Using PBE in VASP, we determine at which strain along [0001] under uniaxial stress the volume per atom of ZnSe (wurtzite) comes to 23.72 Å³, within 0.02 Å³. Keep in mind that runs exist only for -0.8, 0, +0.8 and +1.6 %, so the answer must be one of these settings.

The search starts at 0 %, and the value there is 23.62 Å³.

The value so far is too low. Since stretching a crystal usually gives it more volume, the next setting to try is +0.8 %, which gives 23.73 Å³. That result is close enough to the target of 23.72 Å³, and no further runs are needed.